Which of 10 crystals of space group R-3 has a density of 5.5 g/cm³, within 0.1 g/cm³? The density is calculated for one candidate at a time with MACE-MPA-0 in MACE.

Each candidate's mean atomic mass, known in advance, is given below.

```
candidate  mean atomic mass (u)
CaCdC2O6                  27.25
Sc2O3                     27.58
SrSnO3                    50.87
Sc2AlBiO6                 42.19
La2ScGaO6                 48.85
CaSnO3                    41.36
BaSnO3                    60.81
LiTaF6                    37.73
La2TiSnO6                 54.04
MnFeC2O6                  23.08
```

Candidates are selected according to a trend among crystals of space group R-3: earlier results show that a higher mean atomic mass mostly goes with a higher density.

The first calculation, of CaSnO3, yields 5.0 g/cm³. Since the value is too low, La2ScGaO6 follows, with its higher mean atomic mass of 48.85 u. The result is 6.4 g/cm³. From the last two results, a linear estimate gives a mean atomic mass of about 44.03 u. The closest candidate left is Sc2AlBiO6 (42.19 u), which gives 5.5 g/cm³. This crystal is therefore the one sought, and the search ends.